Calculations with PBEsol in VASP are used to determine the biaxial strain in the (11-20) plane at which the effective electron mass of ZnTe (wurtzite) equals 0.082 mₑ, within 0.002 mₑ. Calculations can be carried out at the following settings only: -3, -1.5, 0, +1.5 and +3 %.

The search is begun at 0 %, where 0.087 mₑ is found. A value above the target is obtained, and a second point is needed to see the trend. At +1.5 %, the result is 0.082 mₑ. Since this lies within the tolerance, no further run is needed.